**The pressure at which GeSnTeS (P4/mmm) attains a prescribed mean nearest-neighbour distance**

This section determines, by calculation with LDA in CP2K, the pressure that gives GeSnTeS (P4/mmm) a mean nearest-neighbour distance of 2.842 Å to within 0.002 Å. At settings other than 0, 1, 2 and 3 GPa, no runs could be done.

Starting at 1 GPa, one obtains 2.868 Å. It is known that pressure usually brings the atoms closer together. With the current value too high, the search therefore moves to 2 GPa, where the result is 2.854 Å. A straight line fitted through the two latest points meets the target near 2.9 GPa. The closest setting available, 3 GPa, yields 2.841 Å. The deviation from the target is now within the tolerance, and the search is concluded.